The aim was to find the biaxial strain in the (001) plane at which the volume per atom of BaSrZr2O6 (P4/mmm) came to 14.60 Å³, within 0.03 Å³. The runs used PBEsol in VASP. Only a fixed set of settings was available for the simulations: 0, +1, +2 and +3 %.

At 0 %, the starting point, the result was 14.37 Å³.
With the current value too low, the search drew on a basic fact: stretching a crystal usually gives it more volume. Following it, the next run was made at +1 % and gave 14.60 Å³.
The value was within the tolerance of the target, which ended the search after two runs.